### Crystals of three elements: selection by maximum zone-centre phonon frequency without LO shift

The 9 crystals of three elements considered here are calculated one at a time with PBE+D3(BJ) in Quantum ESPRESSO, until one gives a maximum zone-centre phonon frequency without LO shift of 535.2 cm⁻¹ within 20.0 cm⁻¹.

The mean nearest-neighbour distance of each candidate is known from earlier calculations and is listed below.

| candidate | structure | mean nearest-neighbour distance (Å) |
|---|---|---|
| BeIBr | Ima2 | 2.26 |
| SiPbP2 | P3m1 | 2.35 |
| LaIO | P4/nmm | 2.75 |
| LiAlO2 | R-3m | 1.96 |
| SiCO4 | Cmmm | 1.62 |
| Cd2AsI | P3m1 | 2.69 |
| Ga2SeS | P6_3mc | 2.41 |
| GaBP2 | R3m | 2.07 |
| Zn2PCl | P3m1 | 2.34 |

In earlier results for crystals of three elements, those with a larger mean nearest-neighbour distance have mostly shown a lower maximum zone-centre phonon frequency without LO shift. The search makes use of this. For Ga2SeS, the first candidate, the maximum zone-centre phonon frequency without LO shift comes out at 335.0 cm⁻¹. The value lies below the target, so GaBP2, whose mean nearest-neighbour distance of 2.07 Å is smaller, is calculated next, giving 728.0 cm⁻¹. A linear estimate from the last two results places the target near a mean nearest-neighbour distance of 2.24 Å. The closest remaining candidate is BeIBr, at 2.26 Å, which yields 548.1 cm⁻¹. With the target of 535.2 cm⁻¹ met within the tolerance, the search ends here, after three runs, with this crystal.